For Zn4AgPd3 (R-3m), the pressure is sought at which its volume per atom comes to 13.829 Å³, within 0.030 Å³, by means of PBEsol calculations performed with Quantum ESPRESSO. Calculations are available only at 0, 2, 4 and 6 GPa, so the answer can be given only in terms of these settings.

The first setting tried is 0 GPa, which gives 14.353 Å³. The value obtained so far is too high, and since pressure lowers the volume per atom, the next run was placed at 2 GPa, which gave 14.163 Å³. From a straight line through the last two results, the target should be reached at about 5.5 GPa, and the run at the nearest available setting, 6 GPa, yields 13.832 Å³. This falls within the tolerance around the target of 13.829 Å³, so the search closes after three runs.